Which of 11 crystals of space group P2_1/m reaches a minimum optical phonon frequency of 55 cm⁻¹, within 2 cm⁻¹, is settled by calculation. With PET-OMat-S+D3(BJ) in UPET 0.3.1, the candidates are treated one at a time.

What we know in advance is the mean atomic mass of each candidate, shown in the table below.

```
candidate	mean atomic mass (u)
In3BiS6	74.58
W2TeSe3	122.03
ZrS3	46.85
BiSbSe2I2	123.75
CdSCl	59.97
CdHgBr2Cl2	90.62
GaIn3Se4	91.26
InBiSe3	112.14
BeGa2O4	30.35
WMoSe3S	91.46
Sn2Se3S	84.40
```

Within crystals of space group P2_1/m, earlier results show a higher mean atomic mass mostly paired with a lower minimum optical phonon frequency, and this is what guides the choice here. We begin with BiSbSe2I2 and obtain 24 cm⁻¹. This is too low, so the next candidate should have a lower mean atomic mass: Sn2Se3S, with a mean atomic mass of 84.40 u. It gives 41 cm⁻¹. Joining the last two results by a straight line, we expect the target at a mean atomic mass of about 51.99 u. Among those left, ZrS3 (46.85 u) is nearest and gives 74 cm⁻¹. A straight line through the last two points meets the target at a mean atomic mass of about 68.47 u. The nearest candidate left, In3BiS6 with 74.58 u, gives 31 cm⁻¹. A straight line through the last two results puts the target at a mean atomic mass of about 59.10 u. Of the remaining candidates, CdSCl comes nearest, at 59.97 u, and it gives 54 cm⁻¹. With this, the crystal that matches the target of 55 cm⁻¹ has been found.